## Finding the biaxial strain in the (10-10) plane that gives GaN (wurtzite) a target strain normal to the plane

At which biaxial strain in the (10-10) plane does the strain normal to the plane of GaN (wurtzite) come to 1.40 %, within 0.10 %? Calculations with PBEsol in Quantum ESPRESSO 7.5 answer the question. For this question, the data set offers runs at -2, -1, +1 and +2 % and nowhere else.

The first run, at +2 %, gives -1.23 %. The value so far is too low. Since a crystal that is stretched in a plane usually gets thinner across it, the search moves to -1 %, which gives 0.66 %.

Drawing a straight line through the last two results, we expect the target at about -2.2 %. The run at -2 %, the nearest option, yields 1.36 %. The result is close enough to the target, and no further run is needed.